### How the strain along [100] under uniaxial stress can bring ZnBeS2 (P-4m2) to a wanted lattice thermal conductivity at 300 K

To find out at which strain along [100] under uniaxial stress the lattice thermal conductivity at 300 K of ZnBeS2 (P-4m2) equals 31.35 W/(m K) to within 0.10 W/(m K), a series of PET-OMAD-S calculations was run in UPET. Only the settings -3.6, -2.4, -1.2 and 0 % were available for the runs.

The first run, at 0 %, gives 30.36 W/(m K). A value below the target was obtained in the first run, which used a setting at one end of the range. The search is therefore continued on the one remaining side, with -2.4 %. The result is 32.01 W/(m K). Drawing a straight line through the last two results, the target would be reached at about -1.4 %. The closest setting available is -1.2 %, and it gives 31.34 W/(m K). This value is sufficiently close to the target, and so no further runs were needed.